Which of 13 crystals of space group Fm-3m has a bulk modulus of 48 GPa, within 9 GPa? The bulk modulus is calculated with EAM in LAMMPS, one candidate at a time. Earlier calculations give the mean nearest-neighbour distance of each candidate, listed below.

```
candidate  mean nearest-neighbour distance (Å)
Au7Pd                                    2.868
Cu7Pd                                    2.588
FeCo6Pt                                  2.526
Mg7Ta                                    3.139
FeAu7                                    2.841
NiAu7                                    2.847
AlAg7                                    2.884
Mg7Zr                                    3.140
Au7Pt                                    2.870
WMo3                                     2.736
Ag3Pb                                    2.975
FeNi7                                    2.494
CuPt7                                    2.736
```

Earlier results show a trend for crystals of space group Fm-3m. Those whose mean nearest-neighbour distance is larger mostly have a lower bulk modulus, and this guides the selection.

The search begins with Au7Pt, which gives 167 GPa. Too high. Next is Mg7Ta, whose mean nearest-neighbour distance is larger at 3.139 Å. Result: 50 GPa. This is the crystal the search was looking for.